# Finding the strain along [001] under uniaxial stress at which Hf2TiNbO8 (P-42m) has the desired density

This search concerns Hf2TiNbO8 (P-42m): which strain along [001] under uniaxial stress brings its density to 7.98 g/cm³, within 0.01 g/cm³? Each run is a calculation with PBE in VASP 6.6.1. The runs are restricted to the settings -1.6, -0.8, 0, +0.8 and +1.6 %. Intermediate values cannot be computed.

The first run, at 0 %, gives 8.01 g/cm³. As stretching a crystal usually lowers its density, and the present result is too high, the setting +1.6 % lies on the appropriate side. Its run gives 7.95 g/cm³.

The last two runs, joined by a straight line, point to about +0.80 %. At +0.8 %, the nearest setting available, the result is 7.98 g/cm³. The result lies within the tolerance of the target value, so the search is complete after three runs.

The runs described above are tabulated here in chronological order.

| strain (%) | density (g/cm³) |
|---|---|
| 0 | 8.01 |
| 1.6 | 7.95 |
| 0.8 | 7.98 |